### Search among films that contain mercury for a target band gap

Using PBEsol in VASP 6.6.1, we calculate the band gap of 17 films that contain mercury one by one until one reaches 1.7 eV within 0.1 eV. The table lists the mean nearest-neighbour distance of each candidate as obtained in earlier calculations.

```
candidate	crystal structure	film	mean nearest-neighbour distance (Å)
Hg5TeSe2S2(100)	Imm2	6.5 Å	2.58
Mg4HgTe5(100)	I-4	5.1 Å	2.71
YHg(110)	CsCl type	10.4 Å	3.13
K2ZnHg3(110)	–	9 Å, Zn at the surface	2.99
Mg3HgTe3S(11-20)	P3m1	8.9 Å	2.62
Cd2HgF6(100)	Immm	5.8 Å	2.30
Mg3Hg2SeS4(11-20)	R3m	6.2 Å	2.44
CdHg2Te3(11-20)	P3m1	6.9 Å	2.77
MgHg2Te3(100)	I-4m2	4.6 Å	2.74
MgHgTe2(11-20)	R3m	6.9 Å	2.76
HgTe(110)	zinc blende	6.9 Å	2.78
Hg2SeS(110)	–	9 Å, S at the surface	2.53
BaSrHgAs2(11-20)	P3m1	4.6 Å	2.79
Cd4HgSe4S(11-20)	R3m	8.6 Å	2.56
Ca2MgHg(110)	–	10 Å, Mg at the surface	3.18
MgZnHg3Te5(100)	Imm2	4.5 Å	2.69
ZrHgS3(11-20)	R-3c	9.9 Å	2.41
```

In earlier results for films that contain mercury, the band gap is mostly smaller where the mean nearest-neighbour distance is larger. This is used to pick candidates. The first calculation, for MgZnHg3Te5(100), gives 1.5 eV. The result is below the target, so the next candidate has a smaller mean nearest-neighbour distance. Mg3HgTe3S(11-20), at 2.62 Å, gives 1.7 eV. This is the crystal that was looked for, and the search ends.